## Locating the biaxial strain in the (0001) plane that yields a desired volume per atom for Zn3Hg3Te5Se (P3m1)

The aim is a volume per atom of 31.620 Å³ (tolerance 0.030 Å³) for Zn3Hg3Te5Se (P3m1), to be reached by varying the biaxial strain in the (0001) plane. Calculations use r2SCAN in VASP 6.6.1. No setting other than 0, +0.5, +1 and +1.5 % can be sampled.

Starting from 0 %, the calculation gives 30.967 Å³. +1 % is chosen next because the value is too low and stretching a crystal usually gives it more volume. This run gives 31.384 Å³. Drawing a straight line through the last two results points to about +1.57 %. The run at +1.5 %, closest to this, gives 31.600 Å³. This lies within the tolerance, and the search ends after three runs.